Selection from crystals that contain zirconium by minimum direct gap

The aim is to find, among 13 crystals that contain zirconium, one with a minimum direct gap of 3.54 eV, within 0.10 eV. Candidates are calculated one by one with PBEsol in GPAW 26.7.0.

The table lists the formation energy of every candidate, taken from earlier calculations.

| candidate | structure | formation energy (eV/atom) |
|---|---|---|
| BaSrZrTiO6 | F-43m | -3.28 |
| ZrZnAl2N4 | Pm | -1.12 |
| ZrSi2GeO8 | Imm2 | -2.54 |
| KLaZr2O6 | Pmm2 | -3.28 |
| Sr3ZrSn2O9 | Cmmm | -2.65 |
| MgZrN2 | Ima2 | -0.95 |
| ZrSiO4 | P2_1 | -2.95 |
| ZrHfS4 | P2_1/c | -1.50 |
| Ba3ZrTi2O9 | P-3m1 | -3.25 |
| ZrHfO4 | Pmmm | -3.49 |
| ZrSnPb2O6 | Fm-3m | -1.99 |
| Ba3ZrAl2O8 | Cm | -2.97 |
| Zr2SiGe3N8 | Cm | -0.60 |

Earlier results for crystals that contain zirconium show that those with a higher formation energy mostly have a smaller minimum direct gap. This guides the choice. The first candidate is MgZrN2, with a calculated minimum direct gap of 0.37 eV. The result falls short of the target. Next is a crystal with a lower formation energy, ZrHfO4 (-3.49 eV/atom), which gives 3.59 eV. It matches the target of 3.54 eV. Search complete after two runs.